**Using biaxial strain in the (001) plane to adjust the mean nearest-neighbour distance of BaSrFeBiO6 (F-43m)**

Our task is to find the biaxial strain in the (001) plane that brings the mean nearest-neighbour distance of BaSrFeBiO6 (F-43m) to 2.230 Å, within 0.001 Å. Each trial is a calculation with MACE-MPA-0, run in MACE. The available settings are limited to 0, +1.2, +2.4 and +3.6 %. Other settings cannot be computed.

At 0 %, the starting point, the value comes out as 2.218 Å. Here the result is too low. Since stretching a crystal usually moves its atoms apart, we can tell where to look rather than guess. The next run uses +2.4 %, and it yields 2.229 Å. This is within the tolerance of the target, so the search ends after two runs.